**Tuning the change in volume per atom of ScAg (CsCl type) by pressure**

To find the pressure that brings the change in volume per atom of ScAg (CsCl type) to -4.973 % (within 0.300 %), a series of r2SCAN calculations was run in the unnamed code. Runs are available only at 2.5, 5, 7.5 and 10 GPa.

Starting at 7.5 GPa yields -6.898 %.

A second point is needed to find the direction, as the value is too low. At 5 GPa it is -4.877 %. Since this is within tolerance, the search ends after two runs.